**Screening crystals of two elements by maximum zone-centre phonon frequency without LO shift**

Search among 12 crystals of two elements for a maximum zone-centre phonon frequency without LO shift of 524.50 cm⁻¹, within 20.00 cm⁻¹. Each candidate is calculated separately with r2SCAN, using the unnamed plane-wave code. For each candidate, the mean atomic mass is already available:

| candidate | structure | mean atomic mass (u) |
|---|---|---|
| Ge2C | P-3m1 | 52.42 |
| ZrTe | NiAs type | 109.41 |
| TiRu | CsCl type | 74.47 |
| Cu3Pt2 | P-3m1 | 116.16 |
| HfN | NiAs type | 96.25 |
| Ta3Au | Pm-3n | 184.95 |
| Cr2Tl | I4/mmm | 102.79 |
| RhSb3 | Im-3 | 117.05 |
| TiSe2 | rutile | 68.60 |
| Al5Ag | P2/m | 40.46 |
| Pb3O4 | Pbam | 97.94 |
| EuB6 | Pm-3m | 30.97 |

For crystals of two elements, earlier results indicate that the maximum zone-centre phonon frequency without LO shift is mostly lower where the mean atomic mass is higher. The choice of candidates follows this trend.

1. First candidate: EuB6, with 1255.43 cm⁻¹.
2. Too high, so a higher mean atomic mass is chosen: RhSb3, at 117.05 u. Result: 226.75 cm⁻¹.
3. The linear estimate from the last two results is a mean atomic mass of about 92.13 u. The closest remaining candidate is HfN, at 96.25 u, which gives 647.78 cm⁻¹.
4. Fitting a straight line to the last two results gives a mean atomic mass of roughly 102.34 u. Of those left, Cr2Tl (102.79 u) is nearest, and its value is 341.92 cm⁻¹.
5. To raise the result, Pb3O4 is taken next, with a lower mean atomic mass of 97.94 u. It gives 515.98 cm⁻¹.

The tolerance is met, and the search ends with this crystal.